### On the shear strain between [001] and [110] required for a given maximum zone-centre phonon frequency without LO shift of WO3 (ReO3 type)

The aim is to find the shear strain between [001] and [110] at which the maximum zone-centre phonon frequency without LO shift of WO3 (ReO3 type) equals 630 cm⁻¹, within a tolerance of 2 cm⁻¹. The calculations use HISS+SOC in the unnamed code. The set of settings at which calculations were possible is limited to 0, +2.25, +4.5 and +6.75 %.

The first calculation, at 0 %, gives 601 cm⁻¹. A value that is too low at an extreme setting leaves only one direction open. Accordingly, +4.5 % was examined next, and it gave 631 cm⁻¹. This lies within the tolerance around the target of 630 cm⁻¹, and the search ends after two runs.